This search finds the biaxial strain in the (001) plane for which Fe3Ni (C2/m) reaches a maximum atomic spin moment of 2.59 μB, with a tolerance of 0.01 μB. Runs use PBEsol+SOC in VASP. Before the calculations, each structure was relaxed with PBEsol. The available settings are limited to -1.6, -0.8, 0, +0.8 and +1.6 %. No other values can be run.

At 0 %, the result is 2.45 μB.

The result falls short of the target. A second run at +1.6 %, to find the direction, gives 2.58 μB.

That meets the target within the tolerance. The search stops here after two runs.